We want to find, among 11 films with (100) faces, one with an electron affinity of 3.96 eV, give or take 0.08 eV. I calculate the electron affinity with PBEsol in CP2K 2026.2 for one candidate after the other. The crystal structures were relaxed beforehand with a different method, PBE. Here is the band gap of each candidate, as known from earlier calculations:

\begin{tabular}{lrrr}
\hline
candidate & crystal structure & film & band gap (eV) \\
\hline
Mg2HF3(100) & – & 9 Å, H at the surface & 4.2 \\
NaTaO3(100) & Cmcm & 14.4 Å & 3.7 \\
MgSiO3(100) & C2/m & 18.8 Å & 4.2 \\
MgNiF4(100) & Cmmm & 9.9 Å & 0.3 \\
LaCuSeO(100) & P4/nmm & 8.1 Å & 1.4 \\
ZrHfO4(100) & P2\_1 & 5.1 Å & 3.4 \\
Sc2GeTe4(100) & I-4m2 & 8.9 Å & 0.6 \\
Mg5ZnO6(100) & C2/m & 6.4 Å & 2.9 \\
TiBrCl(100) & P4/nmm & 6.9 Å & 0.5 \\
Si4GeSn(100) & Imm2 & 6.0 Å, H-capped & 1.0 \\
GaAlN2(100) & Pca2\_1 & 11.0 Å & 2.1 \\
\hline
\end{tabular}

In earlier results for films with (100) faces, the ones with a larger band gap were mostly the ones whose electron affinity was smaller, and that guided the order of the search.

Starting with MgSiO3(100), the result was 3.48 eV.

That is too low, so the next candidate has a smaller band gap: ZrHfO4(100), with 3.4 eV. It gave 4.00 eV.

That matches the target of 3.96 eV within the tolerance, so this is the crystal I was looking for. It took two runs to find it.